**How the uniaxial strain along x controls the band gap of CdI2 (CdI2 type)**

In this exercise we ask at which uniaxial strain along x the band gap of CdI2 (CdI2 type) reaches 2.20 eV, within 0.01 eV. We answer the question with PBE+D3(BJ) calculations in the unnamed plane-wave code. The calculations in this exercise can only be run at the following settings: -4.42, -1.76, -0.86 and 0 %.

At 0 %, where we start, the calculation gives 2.30 eV.

Since the first run already sat at an end of the range and came out too high, the search can only move the other way. -0.86 % gives 2.25 eV.

If we draw a straight line through the two most recent results, it meets the target near -1.72 %. We therefore run at -1.76 %, the closest setting we can use, and get 2.19 eV.

Since the value now falls within the tolerance, no further runs are needed, and the search finishes after three runs.